Using UPET 0.3.1 with PET-OMAD-S, we calculate the mean nearest-neighbour distance of 10 crystals of space group P4/mmm that contain silicon one at a time, until one reaches 2.299 Å within 0.020 Å.

For every candidate the mean atomic mass is known in advance, as listed below.

<table>
<tr><th>candidate</th><th>mean atomic mass (u)</th></tr>
<tr><td>RuOsSi2</td><td>86.87</td></tr>
<tr><td>CoNi3Si8</td><td>38.31</td></tr>
<tr><td>IrRuSi2</td><td>87.36</td></tr>
<tr><td>Fe2Si5</td><td>36.02</td></tr>
<tr><td>CoNiSi4</td><td>38.33</td></tr>
<tr><td>Mg4SiSn</td><td>40.67</td></tr>
<tr><td>Ca2TiSiO6</td><td>25.21</td></tr>
<tr><td>SiH2S</td><td>15.54</td></tr>
<tr><td>Pt8SiGe3</td><td>150.55</td></tr>
<tr><td>CoIrSi4</td><td>60.58</td></tr>
</table>

Among crystals of space group P4/mmm that contain silicon, a higher mean atomic mass has mostly gone together with a larger mean nearest-neighbour distance in earlier results. This helps us decide which candidate to try next.

We start the search with CoIrSi4 and obtain 2.336 Å. The result is above the target. We therefore choose a candidate with a lower mean atomic mass, namely Mg4SiSn at 40.67 u, and obtain 2.798 Å. The result for Mg4SiSn moved away from the target, against the rule of thumb, so the mean atomic mass is not all that counts. We continue the search. Since the value is too high, the next candidate should have a lower mean atomic mass. We take SiH2S, with 15.54 u, which gives 1.805 Å. The last two results give a linear estimate. The target should lie at a mean atomic mass of about 28.04 u. Among those left, Ca2TiSiO6 is closest at 25.21 u. It yields 1.963 Å. A linear estimate gives a mean atomic mass of about 45.77 u. Among the remaining candidates, CoNiSi4 comes closest at 38.33 u. It gives 2.301 Å. At 2.301 Å, CoNiSi4 is close enough to 2.299 Å, and the search is complete after five runs.